### Which of the crystals that contain selenium has the wanted mean nearest-neighbour distance

Aim: among 12 crystals that contain selenium, find one with a mean nearest-neighbour distance of 2.7507 Å, within 0.0100 Å. Candidates are calculated one by one with MACE-MPA-0 in MACE 0.3.16. Known in advance for every candidate is its mean atomic mass, given here.

| candidate | mean atomic mass (u) |
|---|---|
| Li2SeO4 (Cmcm) | 22 |
| Zr2Sn2SeS7 (Cm) | 60 |
| Zr2SiGeSe8 (Pmmm) | 76 |
| MgZn2TeSe2 (Cmc2_1) | 73 |
| Hg2SeS (Pmmn) | 128 |
| CdPbSeS (R3m) | 108 |
| Ge2TeSe (Pm) | 88 |
| BaSrCrBiSe6 (F-43m) | 96 |
| TiSnAs2Se2 (Imm2) | 79 |
| MgCr2Se4 (spinel) | 63 |
| Zn6Cd6TeSe2S9 (P31m) | 68 |
| Al2TeSe (Fmmm) | 65 |

Earlier results suggest a rule for crystals that contain selenium. Those with a higher mean atomic mass mostly show a larger mean nearest-neighbour distance, and the next candidate is picked accordingly.

1. CdPbSeS is calculated first and gives 2.8618 Å.
2. That is too high, so next comes a crystal with a lower mean atomic mass: BaSrCrBiSe6, at 96 u. It gives 2.7545 Å.

That settles it: BaSrCrBiSe6, with 2.7545 Å, meets the target.